## Screening cadmium-doped crystals by substitution energy

Task: among 9 cadmium-doped crystals, find one with a substitution energy of 0.737 eV, within 0.100 eV. I compute one candidate at a time, using PET-OMat-S in UPET 0.3.1. Each candidate's distance to the site's neighbours, taken from earlier calculations, is shown below.

| candidate | crystal structure | defect | mean distance to neighbours (Å) |
|---|---|---|---|
| NaLiTa2O6 | R3 | Cd-doped, cell of 40 atoms | 2.4032 |
| MgGa2SiN4 | I-42m | Cd-doped, cell of 40 atoms | 2.2142 |
| AlGa2In2Sb5 | R3m | Cd-doped, cell of 40 atoms | 2.8168 |
| ReSi | P2_13 | Cd-doped, cell of 32 atoms | 2.8168 |
| CaLiSn | P-6m2 | Cd-doped, cell of 36 atoms | 2.9089 |
| GdBi2IO4 | P4/mmm | Cd-doped, cell of 32 atoms | 2.4701 |
| InTl | R-3m | Cd-doped, cell of 32 atoms | 3.3914 |
| TlPF6 | R-3m | Cd-doped, −1% biaxial strain in the (0001) plane, cell of 32 atoms | 3.0740 |
| NaMo3S3 | P6_3/m | Cd-doped, cell of 28 atoms | 3.3402 |

I rely on a trend seen in earlier results for cadmium-doped crystals: a larger distance to the site's neighbours usually means a lower substitution energy.

I begin with Cd-doped GdBi2IO4 and get a substitution energy of 6.877 eV.

Too high. Moving to a larger distance to the site's neighbours, the next choice is Cd-doped InTl (3.3914 Å), which yields 0.005 eV.

The last two results, joined by a straight line, point to a distance to the site's neighbours of about 3.2933 Å. I pick Cd-doped NaMo3S3, at 3.3402 Å, and get 1.985 eV.

I found no match. From the results so far and the rule behind the search, the crystal I want should have a distance to the site's neighbours between 3.3402 Å and 3.3914 Å, but none of the untried candidates falls in that range. The closest was Cd-doped InTl, at 0.005 eV.